Locating a given density of states near the Fermi level among crystals of space group Pmm2

This record addresses the following question: which of 17 crystals of space group Pmm2 has a density of states near the Fermi level of 1.06 states/eV per atom, within 0.04 states/eV per atom? The density of states near the Fermi level is calculated for one candidate at a time with PBEsol in Quantum ESPRESSO 7.5. Each candidate's mean nearest-neighbour distance has already been calculated. The values are given in the table below.

| candidate | mean nearest-neighbour distance (Å) |
|---|---|
| TaAlCoCu | 2.4300 |
| FeCoPd | 2.4773 |
| NbMoN2 | 2.1883 |
| GaBAsN | 1.8221 |
| Ti3Zn | 2.7666 |
| Hf3Zn | 2.9659 |
| VWN2 | 2.1042 |
| MnFeNi5Pt | 2.4807 |
| KInSeO | 2.3502 |
| Pb5C3 | 2.4009 |
| MnFeNi5Ir | 2.4732 |
| AlNiCuRh | 2.5262 |
| AuAsPI | 2.5545 |
| BAsC2 | 1.7512 |
| TaVGe2 | 2.6169 |
| FeCoNi2 | 2.4527 |
| HfAlCoCu | 2.4571 |

For crystals of space group Pmm2, earlier results indicate that mean nearest-neighbour distance and density of states near the Fermi level mostly rise together. Candidates with a larger mean nearest-neighbour distance are therefore expected to have a higher density of states near the Fermi level.

AuAsPI is taken first. Its density of states near the Fermi level comes out as 0.46 states/eV per atom. Too low, so the search moves to a larger mean nearest-neighbour distance. Ti3Zn, with 2.7666 Å, gives 1.03 states/eV per atom. As the result falls within the tolerance, this crystal is the one the search was for.